Finding the biaxial strain in the (001) plane at which GaBP2 (P-4m2) reaches a target volume per atom

At which biaxial strain in the (001) plane does the volume per atom of GaBP2 (P-4m2) reach 15.2 Å³, within 0.1 Å³? This section answers the question with PBE calculations in Quantum ESPRESSO. Calculations are available only at -3, -2, -1 and 0 %.

At 0 %, the starting point, the value is 15.9 Å³. It is known that stretching a crystal usually gives it more volume. Given a result that is too high, the search continued with -1 %, which gave 15.7 Å³. A linear estimate from the last two runs places the target near -3.5 %. The closest setting that can be used is -3 %, and it yields 15.2 Å³. This meets the target 15.2 Å³ within the tolerance, and no further run is needed.

All runs described in this section are collected in the following table, in the order in which they were performed.

\begin{tabular}{lr}
\hline
strain (\%) & volume per atom (Å³) \\
\hline
0 & 15.9 \\
-1 & 15.7 \\
-3 & 15.2 \\
\hline
\end{tabular}